**Pressure as a handle on the mean nearest-neighbour distance of LaTaCd2N4 (I-4m2)**

Task: find the pressure at which the mean nearest-neighbour distance of LaTaCd2N4 (I-4m2) reaches 2.180 Å, within 0.002 Å. Each trial is a MACE-MPA-0 calculation in MACE 0.3.16. Keep in mind that calculations are possible at 0, 3, 6 and 12 GPa only.

A first calculation at 0 GPa yields 2.213 Å. So far the result is too high, and it is known that pressure usually brings the atoms closer together. The search therefore continues with 6 GPa and obtains 2.194 Å.

From a linear estimate based on the last two runs, the target lies near 10.4 GPa. The closest setting we can use is 12 GPa, giving 2.180 Å. Since this is within the tolerance, no further runs are needed. In total the search took three runs.